Target: static permittivity of GeO2 (rutile) equal to 15.03 (tolerance 0.20). Varied: biaxial strain in the (001) plane. Method: PBEsol, VASP 6.6.1. Runs exist for -1.2, 0, +1.2 and +2.4 % only. Other settings are not covered.

The first run, at 0 %, gives 13.94. The result is too low. A second point at +2.4 % is needed to establish the direction. It gives 16.51. The last two runs, joined by a straight line, give an estimate of +1.0 %. At +1.2 %, the nearest setting available, the result is 14.95. That lies within the tolerance, so no further runs are made.